Finding the strain along [0001] under uniaxial stress that sets the maximum zone-centre phonon frequency without LO shift of ZrHfN2 (P-6m2)

The maximum zone-centre phonon frequency without LO shift of ZrHfN2 (P-6m2) should come to 641 cm⁻¹, give or take 3 cm⁻¹. We vary the strain along [0001] under uniaxial stress and compute the maximum zone-centre phonon frequency without LO shift with PET-MAD-S 1.6 in UPET. We can only run the calculations at 0, +1.2, +2.4 and +3.6 %.

Starting at +1.2 % yields 631 cm⁻¹. The value is too low, but the direction is not yet known. A second run at 0 % gives 648 cm⁻¹. We found no setting within the tolerance. The target of 641 cm⁻¹ lies between the values for 0 % and +1.2 %. Of these, 0 % is closer, at 648 cm⁻¹. Interpolating between the two gives roughly +0.5 %.